Searching crystals of space group C222 that contain oxygen for a target band gap

Among 9 crystals of space group C222 that contain oxygen, we seek one whose band gap is 4.619 eV within 0.200 eV, calculating candidates one by one with PBEsol in CP2K 2026.2. The calculations rest on structures relaxed earlier with r2SCAN. The table gives the known mean atomic mass of every candidate.

```json
[
  {"candidate": "Zr3HfO8", "mean atomic mass (u)": 48.35},
  {"candidate": "TiSi2O6", "mean atomic mass (u)": 22.23},
  {"candidate": "HfSn3O8", "mean atomic mass (u)": 55.22},
  {"candidate": "Si2GeO6", "mean atomic mass (u)": 24.98},
  {"candidate": "Ti2NbMoO8", "mean atomic mass (u)": 34.38},
  {"candidate": "HfSi3O8", "mean atomic mass (u)": 32.56},
  {"candidate": "HfVW2O8", "mean atomic mass (u)": 60.43},
  {"candidate": "ScNb2AlO8", "mean atomic mass (u)": 32.15},
  {"candidate": "Ti2NbWO8", "mean atomic mass (u)": 41.71}
]
```

The choice is guided by earlier results for crystals of space group C222 that contain oxygen: in these, a higher mean atomic mass mostly comes with a smaller band gap.

For HfVW2O8, the first candidate, the result is 0.000 eV.

The next candidate, HfSi3O8, has a lower mean atomic mass of 32.56 u, chosen because the last result was too low. Its result is 4.694 eV.

This is the crystal sought, and the search ends.